## ScS (rock salt): finding the share of Sc replaced by Pb that gives the wanted volume per atom

The question here is which share of Sc replaced by Pb gives ScS (rock salt) a volume per atom of 20.4 Å³, within 0.4 Å³. I calculated it with PET-OMAD-S in UPET 0.3.1. I have 0, 25, 50, 75 and 100 % to choose from when setting up runs, and nothing in between.

First run: 75 %, result 23.7 Å³. Since the result is too high and I could not yet tell which way to move, I tried 100 %: 25.7 Å³. From a linear estimate over the last two runs, the target should be near 34 %. The nearest setting I can use is 25 %: 19.4 Å³. The target lies between the results at 25 % and 75 %, so I tried 50 %, in between. It gives 21.6 Å³. Result of the search: no setting fits. 20.4 Å³ falls between the results for the neighbouring settings 25 % and 50 %, outside the tolerance of both. Closest is 25 % (19.4 Å³). A straight line through the two results crosses the target at about 36 %.

The table below lists every run from this page in the order they were done.

| share replaced (%) | volume per atom (Å³) |
|---|---|
| 75 | 23.7 |
| 100 | 25.7 |
| 25 | 19.4 |
| 50 | 21.6 |